Data on ZrHfSe2S2 (P3m1): mean nearest-neighbour distance versus biaxial strain in the (0001) plane

The aim here is to find the biaxial strain in the (0001) plane at which the mean nearest-neighbour distance of ZrHfSe2S2 (P3m1) reaches 2.584 Å within 0.001 Å, using PET-MAD-S 1.6+D3(BJ) calculations in UPET 0.3.1. Runs are available at -1.2, 0, +1.2 and +2.4 % and at no other settings, which means the setting in question can only be one of these.

Starting at 0 %, the calculation gives 2.594 Å.

It is known that stretching a crystal usually moves its atoms apart. With the current value too high, this pointed the search toward -1.2 %, and the run there gave 2.585 Å. Since the value is within the tolerance, the search ends at this run, having used two runs in total.